PbO2 (rutile): which strain along [110] under uniaxial stress gives a density of 8.98 g/cm³, to within 0.01 g/cm³? Calculations with PET-OMat-S in UPET 0.3.1 should answer this. We are restricted to -0.8, 0, +0.8 and +1.6 %. Any other setting cannot be run.

Starting at 0 % gives 8.92 g/cm³.

-0.8 % next, because the value is too low and stretching a crystal usually lowers its density. Result: 8.97 g/cm³.

That meets the target of 8.98 g/cm³ within tolerance. No further runs needed.